Finding the pressure at which Tl (hcp) reaches a chosen basal-plane product of resistivity and mean free path

Our question concerns Tl (hcp): for which pressure is its basal-plane product of resistivity and mean free path equal to 11.6 ×10⁻¹⁶ Ω m², within a tolerance of 0.1 ×10⁻¹⁶ Ω m²? We answer it by calculation, using VASP with PBE. The available settings are limited to 0, 1.5, 3 and 4.5 GPa, and the answer must be sought among these.

The first run, at 3 GPa, gives 12.2 ×10⁻¹⁶ Ω m². The result exceeds the target. With only one point, the right direction is unknown, so a second calculation follows at 4.5 GPa. It gives 11.6 ×10⁻¹⁶ Ω m². This lies within the tolerance, and we stop the search at this point.